Matching a required formation energy within a set of crystals that contain calcium

Using LDA in ABINIT 10.8.3, the formation energy is calculated for one candidate after another, in order to find which of 14 crystals that contain calcium reaches -3.38 eV/atom within 0.10 eV/atom. The values of volume per atom from earlier calculations are collected in the following table.

```
candidate     structure  volume per atom (Å³)
CaGa2              R-3m                22.683
CaAuP      half-Heusler                20.689
CaMo2As2         I4/mmm                18.958
CaFe2As2         I4/mmm                15.232
CaSi2              R-3m                21.211
CaMoO4           I4_1/a                12.129
CaSn               Cmcm                28.124
CaPd2As2         I4/mmm                17.988
SrCaHf2O6          Imm2                12.569
CaPbF6            Fm-3m                19.134
CaMgSi2O6          C2/c                10.535
SrCaTe2            R-3m                32.260
CaGe2              R-3m                22.548
SrCaTi2O6          Imm2                11.069
```

Among crystals that contain calcium, a larger volume per atom has in earlier results mostly gone with a higher formation energy, and the search is guided accordingly. The first crystal calculated is CaGa2, with a result of -0.24 eV/atom. The value is too high. Taking CaMgSi2O6 next, whose volume per atom is 10.535 Å³ and thus smaller, gives -3.33 eV/atom. This crystal therefore satisfies the condition, and the search ends after two runs.